## Elastic constant C33 as the selection criterion among crystals that contain aluminium

Which of 17 crystals that contain aluminium has an elastic constant C33 of 154.83 GPa, within 10.00 GPa? To answer this, PET-OMat-S calculations in UPET were run for one candidate at a time.

The table below records the volume per atom of each candidate, taken from earlier calculations.

| candidate | volume per atom (Å³) |
|---|---|
| NbAlSiC (P-3m1) | 13.768 |
| Al6Co2NiIr3 (P-3m1) | 12.884 |
| TaAl2Ru3 (P4/mmm) | 14.453 |
| Al2In3BN6 (P31m) | 12.306 |
| VMn2AlO6 (R3) | 10.268 |
| V2AlFe3 (P4/mmm) | 11.770 |
| TaAl5Si2C4 (P-3m1) | 12.218 |
| Al2GaIn3N6 (P31m) | 13.465 |
| AlCuIr2 (P3m1) | 13.938 |
| AlGa3SbAs3 (P3m1) | 25.430 |
| TiAl2GaSb2As2 (P-4m2) | 27.175 |
| Al4Co4NiRu (P4/mmm) | 11.925 |
| AlHgSbSe (R3m) | 30.402 |
| Sc2Al2Sn (P4/mbm) | 20.837 |
| AlTlAsP (R3m) | 25.773 |
| TaAl6W (P4/mmm) | 15.640 |
| YAl4N5 (R-3m) | 9.636 |

The choice of candidates followed a trend seen in earlier results for crystals that contain aluminium: where the volume per atom was larger, the elastic constant C33 was mostly lower. For Al2GaIn3N6, the first candidate, the result was 304.84 GPa. The result lay above the target. The next candidate, Sc2Al2Sn, had a larger volume per atom (20.837 Å³) and gave 124.26 GPa. The result lay below the target. The next candidate, TaAl6W, had a smaller volume per atom (15.640 Å³) and gave 151.95 GPa. With this result inside the tolerance, the crystal was identified and no further candidates were examined. The search used three runs.